The search determines the pressure at which the lattice parameter a of Ti5Se4 (I4/m) reaches 9.51 Å to within 0.01 Å, using PBEsol calculations in VASP. Results are available solely for 0, 2.5, 5 and 7.5 GPa.

The search starts at 5 GPa, with 9.44 Å. It is known that pressure usually shortens the lattice parameters. As the value obtained so far is too low, 2.5 GPa is chosen next and yields 9.51 Å. The result matches the target of 9.51 Å within the tolerance, so the search ends after two runs.